Search over pressure for the band gap of CsAu (CsCl type)

Target: a band gap of 1.158 eV for CsAu (CsCl type), to within 0.020 eV. Variable: pressure. Calculations: r2SCAN, VASP. Calculations are available only at 0, 2, 4, 6 and 8 GPa.

The search begins at 0 GPa with a result of 1.309 eV. Run 1 was placed at a boundary setting and returned a value above the target. All remaining candidates lie on one side of it. The next run, at 4 GPa, returned 1.053 eV. A straight line through the last two runs reaches the target at about 2.4 GPa. The nearest available setting is 2 GPa, which gives 1.156 eV. The deviation from the target 1.158 eV is within the tolerance, so the search stops here.